## Elastic constant C44 screening across crystals with the Heusler structure

Calculations with PBEsol in VASP, done one candidate at a time, were used to find which of 13 crystals with the Heusler structure has an elastic constant C44 of 82.30 GPa, within 4.00 GPa. The table lists the mean nearest-neighbour distance for each candidate, from previous calculations.

| candidate | mean nearest-neighbour distance (Å) |
|---|---|
| MnGaNi2 | 2.474 |
| TmInAu2 | 2.978 |
| HfNi2Sn | 2.682 |
| ZnNi2Cu | 2.437 |
| MnRh2Si | 2.560 |
| NbGaFe2 | 2.530 |
| LiZn2Rh | 2.572 |
| MgCdAg2 | 2.852 |
| Al2RhRu | 2.572 |
| Al2NiRu | 2.529 |
| NbV2W | 2.671 |
| LuInCu2 | 2.795 |
| NiRuGe2 | 2.581 |

Previous results for crystals with the Heusler structure say that a larger mean nearest-neighbour distance mostly means a lower elastic constant C44, at least within this group. The search relies on that. MnRh2Si first: 97.19 GPa. Too high, so next a crystal with a larger mean nearest-neighbour distance: NiRuGe2 (2.581 Å), which gives 17.70 GPa. Too low. Moving to a smaller mean nearest-neighbour distance, I ran LiZn2Rh (mean nearest-neighbour distance 2.572 Å) and got 83.93 GPa. This crystal meets the target within the tolerance. Total: three runs.